Calculations with PET-OMAD-S+D3(BJ) in UPET are used to find at which share of Se replaced by Te the maximum zone-centre vibration frequency of WMoSe3S (Pmn2_1) comes to 416 cm⁻¹, within 1 cm⁻¹. The available settings are 33.3, 66.7, 83.3 and 100 %. No other settings can be run.

A first calculation at 66.7 % yields 406 cm⁻¹. The result falls short of the target. With one point the direction is unknown, so we try 33.3 %, which gives 416 cm⁻¹. That is close enough to 416 cm⁻¹. No further runs are needed.